Mean nearest-neighbour distance of LaTe (rock salt) as a function of pressure

We want the pressure that brings the mean nearest-neighbour distance of LaTe (rock salt) to 3.1470 Å. A deviation of up to 0.0030 Å is accepted. The runs use PBEsol, in the unnamed plane-wave code. Only a fixed set of settings is allowed: 0, 1.5, 3 and 4.5 GPa.

At 0 GPa, the starting point, the value is 3.1955 Å. So far the value is too high. Since pressure usually brings the atoms closer together, the search moves to 3 GPa. The result is 3.1490 Å. That is close enough to 3.1470 Å. The search stops after two runs.